# Choosing the pressure that gives SrCaZr2O6 (Imm2) a target minimum direct gap

We want the pressure that brings the minimum direct gap of SrCaZr2O6 (Imm2) to 4.66 eV, with a tolerance of 0.01 eV. To find it, we run calculations with LAK in VASP 6.6.1 at several settings. The atomic positions and cell shapes were taken from a relaxation with LDA. For this exercise, a calculation can be done at 0, 5, 10, 15 and 20 GPa, but not in between or beyond these values.

Run one is at 5 GPa and yields 4.58 eV. Too low so far. To see which way the value moves, we make a second run at 15 GPa, which gives 4.66 eV. The result falls within the tolerance, so the search is finished after two runs.